A mean nearest-neighbour distance of 2.261 Å, within 0.004 Å, is targeted for Cs2CuSbF6 (P4/mmm) by varying the pressure. All runs were made in UPET with PET-OMAD-S. Apart from 0, 2.5, 5 and 10 GPa, no settings are accessible to the runs.

Starting at 0 GPa, the result is 2.336 Å. The value so far is too high. Since pressure usually brings the atoms closer together, the next run uses 2.5 GPa, which gives 2.316 Å.

A straight line through the last two runs reaches the target at about 9.4 GPa. The nearest available setting is 10 GPa, which gives 2.261 Å. The result is close enough to the target of 2.261 Å, and three runs were needed in total.